# On the biaxial strain in the (0001) plane required for a given band gap of HfSeS (P-3m1)

Calculations with PBEsol0, performed in VASP, are used to determine the biaxial strain in the (0001) plane at which HfSeS (P-3m1) attains a band gap of 1.937 eV, to within 0.040 eV. The crystal structures had been relaxed beforehand with PBE+D3(BJ). The set of settings at which calculations were possible is limited to -1.5, 0, +1.5 and +3 %.

The search begins at 0 %, where the value obtained is 1.429 eV. This falls below the target. A second calculation, at -1.5 %, is needed to determine the direction of change, and it gives 1.141 eV. On a linear estimate from the last two points, the target should be reached at roughly +2.6 %. At +3 %, the nearest setting available, the calculation gives 1.921 eV. With this result inside the tolerance, the search is complete after three runs.